# Which of the films that contain gallium reaches the wanted ionisation energy

The aim here is to find which of 11 films that contain gallium has an ionisation energy of 4.73 eV within 0.08 eV, calculating the ionisation energy with r2SCAN+D4 in the unnamed plane-wave code for one candidate at a time. Previous calculations supply the band gap for all candidates, listed in the table that follows.

```
candidate        crystal structure    film  band gap (eV)
Ga2AgAsSe2(100)              I-4m2   4.0 Å           0.39
AgGaS2(110)                  I-42d  14.0 Å           2.06
GaSb(110)              zinc blende   8.8 Å           0.76
GaCuO2(11-20)                 R-3m   5.9 Å           1.02
Ga5AsP3N(100)                 Imm2   3.8 Å           0.92
AlGaIn2P4(010)                  Cm  10.1 Å           1.38
Al2Ga2SiO8(001)               C2/m  14.9 Å           2.42
Ga2O3(11-20)                   R-3   7.6 Å           2.76
Li3Al2GaO6(010)               C2/m   8.5 Å           4.11
Zn2GaNO2(100)               Cmc2_1   4.8 Å           2.05
AlGaAsP(010)                    Cm  11.8 Å           1.37
```

Earlier results for films that contain gallium show that those with a larger band gap mostly have a higher ionisation energy, and this guided the choice of candidates.

For AlGaIn2P4(010), the first candidate, the calculated ionisation energy is 5.58 eV. The value is too high, which points to a crystal with a smaller band gap, and Ga2AgAsSe2(100), whose band gap is 0.39 eV, yields 4.52 eV. A linear estimate based on the last two results suggests a band gap of about 0.59 eV. The nearest remaining candidate is GaSb(110), at 0.76 eV, with a result of 4.72 eV. This is the crystal the search was looking for, so no further candidates were examined.